The density of HfTiN (Cmmm) depends on the strain along [001] under uniaxial stress. Runs with PBE in SIESTA are used to find where it comes to 9.33 g/cm³, within 0.01 g/cm³. Runs can only be done at 0, +1.2, +2.4 and +3.6 %. Nothing in between is available.

At +3.6 %, the first calculation yields 9.29 g/cm³. The value so far is too low. Since stretching a crystal usually lowers its density, the next run moves to +2.4 %, which gives 9.35 g/cm³. The search ends without a setting inside the tolerance. 9.33 g/cm³ falls between the results for +2.4 % and +3.6 %. Closest: +2.4 %, with 9.35 g/cm³. Interpolating linearly between the two gives roughly +2.8 %.